### Finding the biaxial strain in the (001) plane that gives Si2GeN4 (P2_1/m) a chosen effective hole mass

The effective hole mass of Si2GeN4 (P2_1/m) is to be brought to 2.203 mₑ, within 0.009 mₑ, by a suitable choice of biaxial strain in the (001) plane. The calculations use GFN1-xTB in tblite. For this question the available settings are -1.6, -0.8, 0, +0.8 and +1.6 %. No other values can be computed.

The search starts at 0 %, with a result of 2.068 mₑ. With the result too low and only one point so far, a second run at -0.8 % is needed. It yields 2.121 mₑ. A linear estimate from the last two results places the target near -2.04 %, so the next run is at -1.6 %, the closest setting. It gives 2.207 mₑ. The result lies within the tolerance, and the search stops here.